Finding the strain along [001] under uniaxial stress that gives SrO (rock salt) a chosen volume per atom

We ask at which strain along [001] under uniaxial stress the volume per atom of SrO (rock salt) reaches 17.137 Å³ within 0.020 Å³, and answer this with rigid-ion Morse calculations in LAMMPS. We compute this quantity only at -2, -1, 0, +1 and +2 %.

We start at 0 % and obtain 17.027 Å³. The value so far is too low. Since stretching a crystal usually gives it more volume, the next run uses +2 %, which gives 17.274 Å³. The straight line through the two most recent points crosses the target at roughly +0.9 %. Running at +1 %, as close as the settings allow, gives 17.150 Å³. With this value inside the tolerance around the target of 17.137 Å³, the search concludes.